This memo records a search for the strain along [1-100] under uniaxial stress at which Si7Ge5 (P3m1) reaches a transverse strain of 0.33 %, give or take 0.05 %. All runs use PET-OMAD-S in UPET 0.3.1. For this check, calculations are possible at -2, -1, +1 and +2 % only, and I cannot add intermediate settings.

At -1 % the result is 0.24 %. Status: the value is too low. From physics, a crystal that is stretched in one direction usually shrinks across it. I therefore ran -2 % next, which returned 0.48 %. No setting meets the target. The target of 0.33 % lies between the results for -2 % and -1 %, which are neighbours, but neither is within tolerance. The closest is -1 % with 0.24 %. A straight line between the two results reaches 0.33 % at about -1.4 %.